Which of 11 crystals that contain hafnium has a volume per atom of 13.39 Å³, within 0.30 Å³? We answer this by calculating the volume per atom with PBE in Quantum ESPRESSO, one candidate after the other.

The table below lists the mean atomic mass of each candidate, which is already known.

| candidate | structure | mean atomic mass (u) |
|---|---|---|
| HfTa2NbGa2Co6 | P3m1 | 93.86 |
| Hf3Ti5N8 | P4/mmm | 55.43 |
| HfMoSi | Pnma | 100.84 |
| HfSi2SnO8 | P-1 | 40.11 |
| ZrHfTi6N8 | P2/m | 41.81 |
| Hf3Si3N8 | R3 | 52.27 |
| HfMoS5 | I4mm | 62.11 |
| ZrHfN2 | P3m1 | 74.43 |
| Sr2HfRuO6 | I4/m | 55.08 |
| Hf2Ta3C5 | I4/mmm | 95.99 |
| Sr2ZrHfO6 | P4/mmm | 54.09 |

Earlier results for crystals that contain hafnium show that those with a higher mean atomic mass mostly have a larger volume per atom. This guides which candidate to try next. The search begins with Hf3Ti5N8, whose volume per atom is 10.52 Å³. The result is below the target. We move to a crystal with a higher mean atomic mass, ZrHfN2 at 74.43 u, and obtain 11.93 Å³. A linear estimate based on the last two results points to a mean atomic mass of about 94.10 u. The nearest candidate still available is HfTa2NbGa2Co6, with 93.86 u. It gives 13.46 Å³. Its result is within the tolerance, so the search stops here with this crystal as the answer.